# Finding the biaxial strain in the (0001) plane that gives GaBAsP (R3m) a chosen volume per atom

This section searches for the biaxial strain in the (0001) plane that brings the volume per atom of GaBAsP (R3m) to 17.10 Å³, to within 0.05 Å³, using PBEsol calculations in VASP. Only the settings -1.2, 0, +1.2 and +2.4 % are available for runs.

The first run, at 0 %, gives 16.77 Å³.

Here the value is too low, and stretching a crystal usually gives it more volume. This points to +1.2 % as the next setting, which yields 17.11 Å³.

This is within the tolerance of the target, so the search ends after two runs.